**Tuning the mean nearest-neighbour distance of RhO2 (rutile) through the biaxial strain in the (110) plane**

Which biaxial strain in the (110) plane gives RhO2 (rutile) a mean nearest-neighbour distance of 1.9071 Å? A result within 0.0030 Å counts as a hit. Runs are made with PBEsol in VASP 6.6.1. The calculations can be done only at -4.5, -3, -1.5 and 0 %.

The first setting tried is 0 %. It yields 1.9386 Å. The last result was too high. The next step follows from the fact that stretching a crystal usually moves its atoms apart. We therefore try −3 %. The run gives 1.9052 Å. The search ends here. At −3 % the value is 1.9052 Å, which meets the target of 1.9071 Å. It took two runs.